There are 10 crystals of two elements to choose from, and the goal is a density of 5.79 g/cm³ within 0.30 g/cm³. Candidates are calculated in turn with PBEsol+D4 in VASP 6.6.1. The mean atomic mass is already known for every candidate and is listed below.

```
candidate    structure  mean atomic mass (u)
HfB          rock salt                  94.7
InAs       zinc blende                  94.9
SnO2          fluorite                  50.2
AlRu         CsCl type                  64.0
TiB2            P6/mmm                  23.2
TiO          NiAs type                  31.9
HgTe            I4/mmm                 164.1
Hf2S          P6_3/mmc                 129.7
ZrB             P4/mmm                  51.0
YCu          CsCl type                  76.2
```

The choice follows a trend seen in earlier results for crystals of two elements: those with a higher mean atomic mass mostly have a higher density as well.

For YCu, the first candidate, the result is 6.43 g/cm³. That is too high, so the next pick has a lower mean atomic mass: AlRu, with 64.0 u. It gives 8.18 g/cm³. This run on AlRu did not follow the expected trend, so the mean atomic mass is not the only thing that counts. The search continues. To bring the value down, the next candidate has a lower mean atomic mass: TiB2 (23.2 u). The result is 4.67 g/cm³. A straight line through the last two results puts the target at a mean atomic mass of about 36.2 u. Of the remaining candidates, TiO comes closest with 31.9 u, and it gives 5.70 g/cm³. That is within the tolerance, so this crystal is the one being looked for.